**Adjusting strain along [11-20] under uniaxial stress to set the Drude plasma energy of YB2 (P6/mmm)**

The question is at which strain along [11-20] under uniaxial stress the Drude plasma energy of YB2 (P6/mmm) equals 5.102 eV, to within 0.008 eV. It is answered by r2SCAN calculations carried out in the unnamed plane-wave code. Runs are available only at the following settings: -1, 0, +1 and +2 %.

At +1 %, the calculated value is 5.142 eV. This is above the target. One run does not show in which direction to move, so a second run is made at 0 %. It gives 5.206 eV. Assuming a linear dependence between the last two runs gives +1.6 %. The closest setting available, +2 %, yields 5.102 eV. The tolerance is met. No further runs are made.